Calculations with PBEsol+SOC, run in GPAW, are used here to find the share of Cl replaced by F that brings the band gap of ZrCl2 (single layer) to 1.09 eV within 0.03 eV. Structural relaxation was done beforehand, with PBEsol. Runs are possible at 0, 33.3, 66.7, 83.3 and 100 %, and at no other settings.

The search opens at 0 %, with a result of 0.98 eV. With the first run at a limit of the range and its value too low, the remaining candidates all lie on one side. Trying 66.7 % next gives 1.26 eV. The last two points, joined by a straight line, suggest about 26 %. Taking the nearest setting, 33.3 %, the result is 1.10 eV. Close enough: the search is complete.